### Selecting a crystal from crystals of three elements by its longitudinal speed of sound

To find the crystal among 12 crystals of three elements whose longitudinal speed of sound is 5.7 km/s, within 0.1 km/s, the candidates were calculated one by one with UPET at the PET-MAD-S 1.6 level.

The following table summarises the mean nearest-neighbour distance of each candidate as known from earlier calculations.

```json
[
  {"candidate": "Na4HF3 (Pm-3m)", "mean nearest-neighbour distance (Å)": 2.310},
  {"candidate": "LaAl3Pt (I4mm)", "mean nearest-neighbour distance (Å)": 2.624},
  {"candidate": "Mg10Al3In (Cm)", "mean nearest-neighbour distance (Å)": 2.875},
  {"candidate": "Ti4CN2 (I-4m2)", "mean nearest-neighbour distance (Å)": 2.082},
  {"candidate": "TaNbAs2 (Imm2)", "mean nearest-neighbour distance (Å)": 2.618},
  {"candidate": "Si5Ge2Sn5 (Pmm2)", "mean nearest-neighbour distance (Å)": 2.535},
  {"candidate": "Ti3Zn2W (P4/mmm)", "mean nearest-neighbour distance (Å)": 2.722},
  {"candidate": "Zn4Te3Se (I-42m)", "mean nearest-neighbour distance (Å)": 2.542},
  {"candidate": "Al2InSb3 (P3m1)", "mean nearest-neighbour distance (Å)": 2.695},
  {"candidate": "Hg6Te5S (P-4m2)", "mean nearest-neighbour distance (Å)": 2.787},
  {"candidate": "Ca3PI3 (Pm-3m)", "mean nearest-neighbour distance (Å)": 3.088},
  {"candidate": "Al2SbAs (R3m)", "mean nearest-neighbour distance (Å)": 2.524}
]
```

For crystals of three elements, earlier results indicate that a larger mean nearest-neighbour distance usually goes together with a lower longitudinal speed of sound. This helped in deciding which candidate to try.

The first candidate is LaAl3Pt, whose longitudinal speed of sound comes out as 4.4 km/s.

The result is too low, which points to a smaller mean nearest-neighbour distance. The next candidate is therefore Na4HF3, with a mean nearest-neighbour distance of 2.310 Å, and it gives 5.8 km/s.

This value is sufficiently close to the target, so this crystal is the one the search was aiming for.